Which of the films that contain titanium has the wanted electron affinity

The aim is to find, among 8 films that contain titanium, one with an electron affinity of 4.7 eV, within a tolerance of 0.1 eV. The calculations use PBE in CP2K and are done one candidate at a time. The crystal structures were relaxed beforehand with a different method, PBEsol. The table below lists the band gap of each candidate, taken from earlier calculations.

| candidate | crystal structure | film | band gap (eV) |
|---|---|---|---|
| BaTiAg2Se4(010) | I222 | 7.5 Å | 1.30 |
| TiO2(001) | I4_1/amd | 7.2 Å | 1.53 |
| BaSrTiO4(100) | I4mm | 3.9 Å | 2.84 |
| Zr5Ti5S2O18(100) | – | 10 Å, S at the surface | 2.34 |
| Sc2TiSiO7(010) | Cm | 13.0 Å | 3.82 |
| TiAg4S4(100) | I-42m | 11.8 Å | 0.89 |
| La2MgTiO6(11-20) | R-3 | 11.1 Å | 3.23 |
| TiPtGe(110) | half-Heusler | 12.5 Å | 0.16 |

In earlier results for films that contain titanium, the electron affinity was mostly smaller when the band gap was larger. The next candidate is chosen with this in mind.

First we calculate Sc2TiSiO7(010), which gives 2.4 eV. The value lies below the target. The next candidate, TiO2(001), has a smaller band gap of 1.53 eV and yields 4.7 eV. That matches the target of 4.7 eV, so this crystal is the one sought.